The question was at which biaxial strain in the (111) plane the density of Si3Ge4Sn (P-43m) comes to 4.54 g/cm³, within 0.01 g/cm³. We answered it with PBEsol calculations in GPAW. Runs can be performed at -2.25, -1.5, -0.75 and 0 %, and at no other setting.

We started at -1.5 % and obtained 4.56 g/cm³. So far the result is too high. It is known that stretching a crystal usually lowers its density. The search therefore moves to -0.75 %. There the value is 4.51 g/cm³. No available setting meets the tolerance. The results for -1.5 % and -0.75 %, two adjacent settings, lie on either side of 4.54 g/cm³. The better of these is -1.5 %, giving 4.56 g/cm³. Interpolating linearly between them, the target would be reached at about -1.20 %.